Calculations with SevenNet-l3i5 in SevenNet, performed for one candidate at a time, were used to find which of 11 crystals of space group I4/mmm has a formation energy of -0.8216 eV/atom, within 0.0700 eV/atom.

Already known for all candidates, the mean atomic mass is shown below.

| candidate | mean atomic mass (u) |
|---|---|
| Ba2RuO4 | 62.8 |
| RuPb2O4 | 82.8 |
| BaSrAs | 100.0 |
| Bi2SeO2 | 105.8 |
| HfTi2CN2 | 52.4 |
| Al2Co2Pt | 73.4 |
| ScAu2 | 146.3 |
| Ba4ZrHfPb2O12 | 71.3 |
| Nb2O5 | 38.0 |
| Ag2Sb2TeSe3 | 103.0 |
| MgAl2O4 | 20.3 |

Earlier results for crystals of space group I4/mmm show that those with a higher mean atomic mass mostly have a higher formation energy, and this trend guided the choice of candidates.

The first candidate, HfTi2CN2, gives a formation energy of -1.4395 eV/atom.

The result falls short of the target. Moving to a higher mean atomic mass, we calculated RuPb2O4 (82.8 u) and obtained -0.9466 eV/atom.

Following the linear estimate of about 90.5 u for the mean atomic mass, the next candidate was BaSrAs (100.0 u), which yields -0.8263 eV/atom.

The search among crystals stopped here, with the sought crystal identified after three runs.